Tuning the volume per atom of Pt (fcc) by uniaxial strain along y

Aim: find the uniaxial strain along y at which Pt (fcc) has a volume per atom of 15.24 Å³ (tolerance 0.02 Å³). Method: r2SCAN, run in the unnamed plane-wave code. The available settings are -0.41, 0, +5.45 and +5.86 %. No runs are possible between or beyond them.

Starting at 0 % gives 15.29 Å³.
The result is too high, and stretching a crystal usually gives it more volume. Moved to -0.41 % accordingly, which gives 15.23 Å³.
That meets the target of 15.24 Å³ within tolerance. No further runs needed.
By interpolation between the runs, the setting for exactly 15.24 Å³ is about -0.342 %.